Dependence of the band gap of GaBiO4 (P3_121) on biaxial strain in the (0001) plane

The question is at which biaxial strain in the (0001) plane the band gap of GaBiO4 (P3_121) comes to 1.321 eV to within 0.002 eV. It is answered by calculations with r2SCAN in VASP 6.6.1. The crystal structures had been relaxed beforehand with PBE. Only the settings -3, -1.5, 0, +1.5 and +3 % are available for the calculations.

Starting at 0 %, the calculation yields 1.307 eV.

Below target, direction unknown. Second run at +1.5 %: 1.316 eV.

Drawing a straight line through the two latest results puts the target near +2.3 %, so the next run is at +3 %. It gives 1.322 eV.

The result agrees with the target of 1.321 eV to within the tolerance, so the search is complete after three runs.

The runs described above are listed below in the order in which they were carried out.

```
strain (%)  band gap (eV)
0                   1.307
1.5                 1.316
3                   1.322
```